**Search over pressure for a target mean nearest-neighbour distance in GaInSb2 (P3m1)**

Objective: a mean nearest-neighbour distance of 2.672 Å ± 0.004 Å for GaInSb2 (P3m1), reached by adjusting the pressure. Method: PBEsol, run in VASP 6.6.1. The available settings are limited to 0, 1.5, 3, 4.5 and 6 GPa, and no runs are possible in between.

The first run, at 6 GPa, gives 2.609 Å. Status: the value is too low. It is known that pressure usually brings the atoms closer together. Setting 3 GPa lies on the side this indicates, and its result is 2.648 Å. The last two runs, joined by a straight line, point to roughly 1.2 GPa. Run at 1.5 GPa: 2.671 Å. This agrees with the target within tolerance, which ends the search.